### Selecting one of the crystals of three elements by its longitudinal speed of sound

Among 16 crystals of three elements, we look for a longitudinal speed of sound of 2.3 km/s. A deviation of up to 0.1 km/s is accepted. Candidates are calculated one by one with PET-OMat-S, using UPET 0.3.1. Known in advance: the mean atomic mass of each candidate. Here it is:

\begin{tabular}{lrr}
\hline
candidate & structure & mean atomic mass (u) \\
\hline
CoNiRu & P3m1 & 73 \\
In2Au2Bi & P3m1 & 167 \\
LaCe2Ir9 & R3m & 179 \\
Mg2SnO4 & Imma & 33 \\
BeAlCo2 & Heusler & 38 \\
NiIrRu2 & P-6m2 & 113 \\
ScIn3C3 & P6\_3/mmc & 61 \\
TiTaSi & P3\_212 & 86 \\
CrMo3N2 & C2/m & 61 \\
MgAl3Si8 & R-3m & 27 \\
AlBAs2 & P-4m2 & 47 \\
Si7Ge4C3 & R3m & 37 \\
FeCo2Pd & P4/mmm & 70 \\
CoNiSi & half-Heusler & 49 \\
TaNiSi2 & Pmn2\_1 & 74 \\
MgSnTe2 & R-3m & 100 \\
\hline
\end{tabular}

We use a trend from earlier results. In crystals of three elements, the longitudinal speed of sound is mostly lower when the mean atomic mass is higher.

For CrMo3N2, the first candidate, the longitudinal speed of sound is 6.9 km/s. This is too high. So the next crystal should have a higher mean atomic mass. We take In2Au2Bi, with mean atomic mass 167 u. It gives 2.3 km/s. That matches the target. The search stops here.